Suppose we want the band gap of TiPbI3Cl3 (single layer) to be 2.32 eV, give or take 0.01 eV. What biaxial strain in its plane is needed? Calculations with HSEsol, using VASP, will tell us. The crystal structures used here had already been relaxed with PBEsol, which is a different method. You cannot pick any setting you like, though. A run can be carried out at -1.6, -0.8, 0, +0.8 and +1.6 % only.

We begin at 0 %, which gives 2.26 eV. That is too low, and a single run cannot tell us which way to go, so we make a second run at −1.6 %. It gives 2.18 eV. We moved in the wrong direction. Going to the other side, at +1.6 %, gives 2.32 eV. We have found it: +1.6 % gives 2.32 eV, close enough to 2.32 eV.